Adjustment of the band gap of Al2Se3 (P-3m1) by variation of strain along [1-100] under uniaxial stress

At which strain along [1-100] under uniaxial stress does Al2Se3 (P-3m1) attain a band gap of 0.961 eV, within 0.010 eV? The question was addressed by a series of HSE06@PBE calculations in GPAW 26.7.0. All structures were relaxed beforehand with PBE+D3(BJ), and these geometries were kept for the present calculations. The runs are restricted to the settings 0, +0.8, +1.6 and +2.4 %.

The first run, at 0 %, gave 1.027 eV. The first run was made at the extreme end of the available settings, and its result was too high. Only settings on one side therefore remain, and +0.8 % was taken next. It gave 0.967 eV. The target of 0.961 eV is thereby met within the tolerance, and the search was stopped.